# Target lattice parameter c for PtSi (Pnma): search over share of Pt replaced by Ag

The aim is to find the share of Pt replaced by Ag at which PtSi (Pnma) has a lattice parameter c of 6.041 Å, to within 0.005 Å. Calculations use PET-MAD-S 1.6 in UPET. Calculations can be done at 0, 6.25, 12.5 and 25 % only, which sets the resolution of the answer.

We start at 6.25 % and obtain 5.968 Å. Too low, but a single run does not tell us the direction. At 12.5 % the result is 5.988 Å. From the last two runs, a linear estimate gives 29.1 %. At 25 %, the closest available setting, the result is 6.044 Å. This is within the tolerance, so the search stops here.